### Density of states near the Fermi level among crystals of space group P4/mmm that contain ruthenium

Target: density of states near the Fermi level of 0.35 states/eV per atom, tolerance 0.02 states/eV per atom, among 10 crystals of space group P4/mmm that contain ruthenium. Density of states near the Fermi level is computed per candidate, using LDA in FLEUR. These calculations start from structures relaxed with r2SCAN.

Available beforehand: mean atomic mass for every candidate.

| candidate | mean atomic mass (u) |
|---|---|
| TiAlRu2 | 69.25 |
| Al4Ni3Ru | 48.13 |
| TiAl2Ru3 | 67.51 |
| NiRu | 79.88 |
| TiNb2Ru3 | 89.48 |
| TaVRu2 | 108.51 |
| TaRu6W | 121.40 |
| TiTaRu2 | 107.74 |
| Al2CoRu | 53.49 |
| TiNbRu2 | 85.73 |

Among crystals of space group P4/mmm that contain ruthenium, earlier results link a higher mean atomic mass to a higher density of states near the Fermi level in most cases. The search uses this to pick the next candidate.

TiAlRu2 is run first and gives 0.63 states/eV per atom.

This is too high, so a crystal with a lower mean atomic mass comes next: Al4Ni3Ru, whose mean atomic mass is 48.13 u. It gives 0.36 states/eV per atom.

That matches the target of 0.35 states/eV per atom, so this crystal is the answer. Search closed after two runs.